The aim here is to find the biaxial strain in the (001) plane at which the mean nearest-neighbour distance of ZrHf3O8 (P1) reaches 2.0498 Å, to within 0.0010 Å. This was done with calculations using r2SCAN in VASP. It should be said that runs could only be carried out at -1.5, -0.75, 0, +0.75 and +1.5 %, and no intermediate settings were considered.

Starting at +1.5 % gives a value of 2.0719 Å. It is known that stretching a crystal usually moves its atoms apart. As the result up to this point was too high, this pointed towards 0 %, which gave 2.0565 Å. The last two runs, joined by a straight line, point to about -0.65 %. At -0.75 %, the closest setting to that, the value is 2.0498 Å. This is close enough to 2.0498 Å to meet the tolerance, and so the search ended.

The runs are set out below in the order they were done.

```
strain (%)	mean nearest-neighbour distance (Å)
1.5	2.0719
0	2.0565
-0.75	2.0498
```